Here the search runs over 12 sheets that contain platinum. The aim is a band gap of 0.8 eV, within 0.1 eV, and each candidate is calculated separately with PBE+D3(BJ) in GPAW. The table below lists the mean nearest-neighbour distance of each candidate, as known from earlier calculations.

\begin{tabular}{lrr}
\hline
candidate & form & mean nearest-neighbour distance (Å) \\
\hline
HfPt2S6 & single layer & 2.42 \\
PtSn2Se4S2 & single layer & 2.54 \\
HfPtTe2S2 & single layer & 2.53 \\
PtS2 & 2 layers & 2.39 \\
VPt2Se6 & 2 layers & 2.48 \\
PtSe2 & 3 layers & 2.52 \\
Pt2TeS3 & single layer & 2.46 \\
PtPBr & single layer & 2.48 \\
Pt2TeSe3 & 2 layers & 2.57 \\
PdPtS4 & single layer & 2.39 \\
Pt2TeSeS2 & single layer & 2.49 \\
PtTe2 & turned 180°, Te over Te & 2.69 \\
\hline
\end{tabular}

The choice is guided by what earlier results show for sheets that contain platinum: a larger mean nearest-neighbour distance usually comes with a smaller band gap.

We begin with VPt2Se6 and obtain 0.2 eV.

Since the value is too low, the next candidate is PtS2, with a smaller mean nearest-neighbour distance of 2.39 Å. Its result is 0.8 eV.

With this, the crystal that matches the target of 0.8 eV has been found.